Question: which biaxial strain in the (100) plane brings the mean nearest-neighbour distance of SiGe2C (P-4m2) to 2.159 Å, within 0.002 Å? We use LAK calculations in VASP 6.6.1 to find out. Pick the setting from this list: -2, -1, 0, +1 and +2 %. Other values cannot be run.

At 0 %, the first run gives 2.173 Å. The value so far is too high. Since stretching a crystal usually moves its atoms apart, we move to −2 %. It gives 2.144 Å. We draw a straight line through the last two results. It meets the target at about −1.0 %. We run at −1 %, the closest setting we have, and get 2.158 Å. The result is within the tolerance. The search is done.